Reaching a target mean nearest-neighbour distance in AlGaAsP (Cm) by varying the strain along [100] under uniaxial stress

The task is to find the strain along [100] under uniaxial stress that brings the mean nearest-neighbour distance of AlGaAsP (Cm) to 2.396 Å, within 0.001 Å. Each run is a GFN1-xTB calculation in tblite 0.8.0. Only the settings -1.5, 0, +1.5 and +3 % are open to us.

We begin at 0 %. The result is 2.403 Å. At this point the value is too high. A known fact helps here: stretching a crystal usually moves its atoms apart. It points the search toward −1.5 %. The value for −1.5 % is 2.396 Å. This meets the target within the tolerance. The search took two runs.